Our aim was to locate the biaxial strain in the (001) plane at which Ag3Sn (Pmmn) has an in-plane stress of −0.69 GPa, allowing a deviation of 0.20 GPa, and we did this through a series of MACE-MPA-0 calculations in MACE. Our runs are restricted to -2, -1, +1 and +2 %, which means any answer must come from among these points.

The search opened with a run at +2 %, which gave 1.40 GPa.
Since more stretching needs more tensile stress, and the value found so far was too high, the search shifted to −1 %, where the result was −0.78 GPa.
The result matches the target of −0.69 GPa within the tolerance, and with two runs made the search was finished.